**InP (wurtzite): choosing the biaxial strain in the (10-10) plane to reach a given density**

To find the biaxial strain in the (10-10) plane that gives InP (wurtzite) a density of 4.733 g/cm³ within 0.009 g/cm³, I ran a series of r2SCAN calculations with VASP 6.6.1. Only a fixed set of settings could be run, namely -2.4, -1.6, -0.8 and 0 %.

My first calculation was made at 0 % and gave 4.704 g/cm³.
It is known that stretching a crystal usually lowers its density. Because the current value was too low, this pointed to -1.6 % as the next setting, and the run there gave 4.800 g/cm³.
The last two runs, joined by a straight line, point to about -0.48 %. I therefore calculated at -0.8 % and obtained 4.751 g/cm³.
The search ended without a match. The target of 4.733 g/cm³ falls between the results for the neighbouring settings -0.8 % and 0 %, but both lie outside the tolerance. I report -0.8 % as the closest, at 4.751 g/cm³, and linear interpolation places the target near -0.49 %.

For reference, every run mentioned in this article appears in the table below, in the sequence in which it was made.

| strain (%) | density (g/cm³) |
|---|---|
| 0 | 4.704 |
| -1.6 | 4.800 |
| -0.8 | 4.751 |